Matching a set Young's modulus within crystals that contain gallium

This section looks for a crystal among 9 crystals that contain gallium whose Young's modulus is 268.1 GPa, within 7.0 GPa. Candidates are calculated one after another with PET-OMAD-S in UPET 0.3.1.

Listed below is the mean nearest-neighbour distance of the candidates, as found in earlier calculations.

| candidate | structure | mean nearest-neighbour distance (Å) |
|---|---|---|
| GaInS2 | Pmn2_1 | 2.4230 |
| GaAgSnS4 | I-4 | 2.3387 |
| GaIn2AsN2 | Imm2 | 2.1642 |
| GaB3P4 | P-43m | 2.0401 |
| GaP | R-3m | 2.2852 |
| GaAg2BSeS3 | P1 | 2.1353 |
| GaBPN | P3m1 | 1.7719 |
| Sc3GaIn4N8 | P3m1 | 2.0824 |
| Al2GaInSe6 | R3 | 2.5481 |

Earlier results for crystals that contain gallium show that those with a larger mean nearest-neighbour distance mostly have a lower Young's modulus. This guides the choice of candidates. The search begins with GaP, which gives 106.8 GPa. Too low. The search turns to GaBPN, whose mean nearest-neighbour distance of 1.7719 Å is smaller, and finds 267.5 GPa. This is the crystal that was looked for, so the search ends here.